**A crystal with the chosen effective electron mass among crystals that contain gallium**

Of 8 crystals that contain gallium, I want the one whose effective electron mass is 0.290 mₑ, within 0.010 mₑ. Calculations with mBJ in VASP are done for one candidate at a time. Structural relaxation was done beforehand with r2SCAN. Below, the candidates are listed with their band gap, taken from earlier calculations.

| candidate | band gap (eV) |
|---|---|
| Ga3InN4 (Cm) | 2.03 |
| ScGaO3 (P6_3/mmc) | 5.08 |
| Ga3InHg2Se8 (C2) | 1.76 |
| ScAlGa2O6 (Cm) | 5.07 |
| Al3GaSe6 (Cm) | 1.68 |
| Mg4Ga2Ag2Se7S (Pm) | 2.77 |
| AlGaTeSeS (Cc) | 2.62 |
| AlGaCdS4 (I-4) | 3.69 |

Earlier results for crystals that contain gallium show that those with a larger band gap mostly have a larger effective electron mass. This guides the choice of the next candidate. AlGaTeSeS is calculated first and gives 0.492 mₑ. Too high, so I pick Al3GaSe6, whose band gap is smaller at 1.68 eV. Its result is 0.187 mₑ. A straight line through the last two results puts the target at a band gap of about 2.00 eV. Of those left, Ga3InN4 comes nearest (2.03 eV). It gives 0.204 mₑ. Summary after three runs: the search found no crystal. With 0.290 mₑ as the target, the search rule and the results in hand place the wanted band gap between 2.03 eV and 2.62 eV, and no remaining candidate has a value there. The closest result was 0.204 mₑ, for Ga3InN4.